# The band gap of ZnS (P6_3mc) as a function of thickness of a film with (10-10) faces

Using the unnamed code with HSEsol, we search for the thickness of a film with (10-10) faces giving ZnS (P6_3mc) a band gap of 2.85 eV, within 0.01 eV. Before these calculations, the crystal structures were relaxed with PBE. The available settings are 6.7, 10, 13.3 and 16.7 Å, and runs are limited to these.

First, at 10 Å: 2.95 eV.

The value is above the target. With only one point, the direction is unclear, so we try 6.7 Å and get 3.21 eV.

Turning back to the other side, a run at 16.7 Å returns 2.85 eV.

This lies within the tolerance of the target, so the search ends after three runs.